The question was which of 11 crystals that contain ruthenium has a density of 6.106 g/cm³, within 0.300 g/cm³. We calculated the density for one candidate at a time with LDA in VASP 6.6.1. The table below gives the known mean atomic mass of each candidate.

```
candidate	mean atomic mass (u)
Nb3Ru (Fm-3m)	95
La2AlRuO6 (P4/mmm)	50
Ti2RuWO8 (Cm)	42
TiRu2MoN2 (P4mm)	62
TiTaRu2 (P4/mmm)	108
CoRuSi4 (P4/mmm)	45
RuSn2 (I4/mcm)	113
Ga2PtRu (P4/mmm)	109
NbRuMo2 (F-43m)	96
RuMoSi3Ge (P4mm)	59
SrCaRu2O6 (Imm2)	43
```

For crystals that contain ruthenium, earlier results indicated that the density is mostly higher where the mean atomic mass is higher. The choice was guided by this.

First calculated was RuSn2, with a density of 9.916 g/cm³. This was too high, so a crystal with a lower mean atomic mass came next: TiRu2MoN2, whose mean atomic mass is 62 u. It gave 9.021 g/cm³. The value was above the target. We moved to a lower mean atomic mass and took Ti2RuWO8 (42 u), which gave 5.974 g/cm³. It was within the tolerance, so this crystal was the one sought and the search stopped.